**Search for a target formation energy among crystals of space group Cm that contain sulfur**

Calculations with r2SCAN+rVV10 in the unnamed code, made for one candidate at a time, are used to identify which of 14 crystals of space group Cm that contain sulfur has a formation energy of -0.479 eV/atom, within 0.050 eV/atom. Each candidate's mean atomic mass, known beforehand, is given in the following table.

\begin{tabular}{lr}
\hline
candidate & mean atomic mass (u) \\
\hline
ZnCd2Hg3Te3S3 & 114.25 \\
Sn4Se3S5 & 72.67 \\
NbMoS4 & 52.85 \\
Sc2TeSeS & 65.71 \\
Mo4TeS7 & 61.32 \\
TaSn2SeS5 & 73.07 \\
LaLuTa2S8 & 77.69 \\
Mo2Te3S & 101.13 \\
PtSn2Se3S3 & 85.07 \\
LaTa2AlS8 & 65.36 \\
Hf4Se3S5 & 92.60 \\
Mo4Te5S3 & 93.17 \\
LaYTa2S8 & 70.52 \\
Sc4Te2SeS3 & 61.02 \\
\hline
\end{tabular}

Previous results show a trend within crystals of space group Cm that contain sulfur: a higher mean atomic mass mostly goes with a higher formation energy. The search uses this to choose.

1. The first candidate is LaLuTa2S8, with a calculated formation energy of -1.552 eV/atom.
2. A higher mean atomic mass is needed after this low result, and ZnCd2Hg3Te3S3, at 114.25 u, is calculated next, giving -0.391 eV/atom.
3. Too high a result leads to Mo2Te3S, a candidate with a lower mean atomic mass (101.13 u). The calculation gives -0.467 eV/atom.

The result matches the target of -0.479 eV/atom within the tolerance, so this is the crystal that was looked for.